The question for B3PN2 (I-4m2) is at which biaxial strain in the (100) plane its strain normal to the plane reaches -0.567 %, within 0.060 %. We answer it with PBEsol calculations in ABINIT 10.8.3. The calculations can be done at -2, -1, +1 and +2 % and at no other settings.

Our first calculation was done at -1 %. It gives 0.330 %. Our current value was too high. Physics helps here: a crystal that is stretched in a plane usually gets thinner across it. That fixes the side of the next setting, +1 %, and the run there gave -0.298 %.

Taking a straight line through the last two runs, we expect the target near +1.9 %. The run at +2 %, the nearest setting available, gives -0.573 %. This result is inside the tolerance, so the search is complete.

The runs described so far are summarised below, in the order in which we made them.

```
strain (%)  normal strain (%)
-1                      0.330
1                      -0.298
2                      -0.573
```